Progress on finding the thickness of a film with (111) faces that gives NiW3 (Cu3Au type) the wanted work function

At what thickness of a film with (111) faces does the work function of NiW3 (Cu3Au type) come to 5.261 eV, within 0.003 eV? To answer this, we ran calculations with optB88-vdW in VASP at a sequence of settings. The geometries entering these calculations come from an earlier relaxation with PBEsol. Only the settings 4.5, 6.7, 8.9 and 11.2 Å were available for runs, and no values between them have been computed.

Our starting point was 6.7 Å, where the calculation gave 5.221 eV. The result lay too low. To learn which way to move, we ran a second calculation at 8.9 Å, giving 5.253 eV. That step was in the right direction but fell short, and going on to 11.2 Å gave 5.261 eV. This lies within the tolerance, so the search ended here after three runs.